To find an elastic constant C44 of 122 GPa, within 4 GPa, among 10 crystals of four elements, I ran PET-OMat-S calculations in UPET for one candidate after another. The table below gives the volume per atom of the candidates, taken from earlier calculations.

| candidate | structure | volume per atom (Å³) |
|---|---|---|
| Ti4AlCdC2 | P-6m2 | 14.59 |
| Rb4CuPBr3 | P-6m2 | 42.12 |
| Sr2GaBiO6 | Fm-3m | 13.74 |
| Ti4CoNiRh2 | P4/mmm | 14.29 |
| Si3Ge5Sn3C | P3m1 | 23.49 |
| RbAlC2O6 | R-3 | 12.63 |
| NiAuSnSb | P3m1 | 20.45 |
| CoNiCuRu | F-43m | 12.04 |
| Zn2Hg2TeS3 | P3m1 | 25.55 |
| AlCoNiCu | F-43m | 11.62 |

Earlier results for crystals of four elements show that those with a larger volume per atom mostly have a lower elastic constant C44, and this is used to guide the choice of candidates.

1. The first candidate is NiAuSnSb, with a calculated elastic constant C44 of 34 GPa.
2. Since the result is below the target, I chose a crystal with a smaller volume per atom, namely CoNiCuRu (12.04 Å³), which gave 109 GPa.
3. That is too low, so the next candidate should have a smaller volume per atom: AlCoNiCu, at 11.62 Å³. It gave 125 GPa.

That matches the target of 122 GPa, so this crystal is the one looked for.